Target for PbS (rock salt): a mean nearest-neighbour distance of 2.72 Å, within 0.02 Å. I vary the share of Pb replaced by Mg and calculate each setting with PBEsol in VASP 6.6.1. The settings available to me are 0, 25, 50, 75 and 100 %, and no others.

At 50 % the first run gives 2.81 Å. Too high. With a single run I cannot tell the direction, so I make a second run at 75 %, which gives 2.72 Å. The result matches the target of 2.72 Å closely enough, so I end the search.